## Picking out one of the crystals that contain oxygen by its volume per atom

The question is which of 15 crystals that contain oxygen has a volume per atom of 15.6 Å³, within 0.4 Å³. We calculate the volume per atom with SevenNet-l3i5+D3(BJ) in SevenNet 0.13.0, one candidate at a time. We start with the mean atomic mass, which is known for all of them.

```
candidate            mean atomic mass (u)
ZnSnO2 (P2_1/m)                     54.02
Ba2TiSnO6 (Pmm2)                    53.72
Ca2SiCO6 (R32)                      21.62
ZrSi3O8 (Cmmm)                      25.29
Ba2TiSnO6 (Amm2)                    53.72
Ba3HfSn2O9 (P-3m1)                  64.79
MgZn3O4 (Pmm2)                      35.56
BaLa2HfO6 (P2_1/c)                  68.96
SnPb3O4 (Pm)                       100.54
Li2MgTa2O7 (I4/mmm)                 42.67
Na6AgAuO2 (Fm-3m)                   47.48
CsNaI2O8 (R-3m)                     44.81
Mg3ZnO4 (C2/m)                      25.29
TiO2 (P4_2/mnm)                     26.62
Si2SnO6 (C2)                        30.10
```

For crystals that contain oxygen, the mean atomic mass and the volume per atom have mostly risen together in earlier results: a higher mean atomic mass, a larger volume per atom. That tells us where to look next.

We start with TiO2, and its volume per atom comes out at 10.5 Å³. We're under the target, so the next candidate should have a higher mean atomic mass. BaLa2HfO6 has 68.96 u, and it comes out at 16.4 Å³. A straight line through the last two results puts the target at a mean atomic mass of about 63.22 u. Of the crystals left, Ba3HfSn2O9 comes nearest with 64.79 u, and it gives 14.5 Å³. So where does that leave us? Going by the results so far and the rule we used to steer the search, the crystal we want should have a mean atomic mass somewhere between 64.79 u and 68.96 u. None of the candidates we haven't tried yet falls in that window. The closest we got was BaLa2HfO6, at 16.4 Å³, so after three runs this is where the search ends without a match.